**The pressure at which NaSn2BiO6 (P4mm) attains a prescribed band gap**

The pressure is varied until the band gap of NaSn2BiO6 (P4mm) lies within 0.02 eV of 1.42 eV. The band gap is obtained with LDA in GPAW. The geometries used here come from an earlier relaxation with r2SCAN. Only the settings 0, 1.5, 3 and 4.5 GPa are available for calculation.

At 0 GPa, the first run yields 1.17 eV. A value that is too low at the end of the range leaves only one direction open. This was the case for the first run. The next run used 1.5 GPa. The calculation gave 1.29 eV. Drawing a straight line through the last two runs gives about 3.1 GPa. At 3 GPa, the nearest available setting, the result is 1.41 eV. This is within the tolerance. The search is complete.